### Strain along [001] under uniaxial stress as a control on the mean nearest-neighbour distance of Nb2AsP (Pc)

This search targets a mean nearest-neighbour distance of 2.5555 Å, within 0.0004 Å, for Nb2AsP (Pc). The variable is the strain along [001] under uniaxial stress, and MACE-MPA-0 calculations in MACE 0.3.16 supply each value. Runs are available at -0.75, 0, +0.75 and +1.5 % and at no other settings.

The first run, at 0 %, gives 2.5543 Å. The search now has a value that is too low. Because stretching a crystal usually moves its atoms apart, it turns to +1.5 %, and this run produces 2.5566 Å. Drawing a straight line through the two latest results puts the target near +0.78 %. At +0.75 %, the closest setting on offer, the result is 2.5562 Å. No available setting meets the target. The target of 2.5555 Å lies between the results for 0 % and +0.75 %, which are neighbours, and +0.75 % comes closest with 2.5562 Å. Linear interpolation between them places the target near +0.47 %.